# Strain along [100] under uniaxial stress and the transverse strain of NbW3SeS7 (Cm)

The goal is the strain along [100] under uniaxial stress at which NbW3SeS7 (Cm) has a transverse strain of −0.10 %, to within 0.02 %. Runs use PBE+D3(BJ) in VASP 6.6.1. Runs are restricted to -2, -1, +1 and +2 %, and no other settings can be requested.

The search begins at −2 %, with a result of 0.19 %.
So far the result is too high. It is known that a crystal that is stretched in one direction usually shrinks across it, so −1 % is the next setting to try. It gives 0.09 %.
A straight line through the last two runs reaches the target at about +0.9 %. The nearest available setting is +1 %, which gives −0.09 %.
This is within the tolerance, so the search ends.